This part concerns Zr6NiGe2 (P-62m). Using PET-OMat-S calculations in UPET, I search for the share of Zr replaced by Ta at which its shear modulus is 81.57 GPa, give or take 0.70 GPa. I can only run calculations at the following settings: 33.3, 50, 83.3 and 100 %.

I started at 50 %, which gives 71.41 GPa. The value is below the target, and with a single point I cannot tell which way to move. I tried 33.3 % next and got 68.01 GPa. On a linear estimate through the last two runs, the target lies at about 100 %. I used 100 %, the nearest available, and obtained 81.69 GPa. That is close enough to the target of 81.57 GPa, and the search ends here.